Goal: a density of 5.560 g/cm³ (within 0.030 g/cm³) for Ga6InAs7 (R3m), to be reached by adjusting the pressure. All runs used GFN1-xTB in tblite 0.8.0. The runs were limited to 0, 2, 4, 6 and 8 GPa. No other settings were possible.

The series began at 0 GPa, with a result of 5.191 g/cm³. So far the result was too low. It is known that pressure raises the density. On that basis 4 GPa was chosen next. It gave 5.511 g/cm³. The change went toward the target but did not reach it. A run further on, at 6 GPa, gave 5.644 g/cm³. Between the neighbouring settings 4 GPa and 6 GPa the result crossed the target, 5.560 g/cm³, but neither run landed within the tolerance. Best result: 4 GPa, giving 5.511 g/cm³. A straight-line estimate placed the target near 4.7 GPa.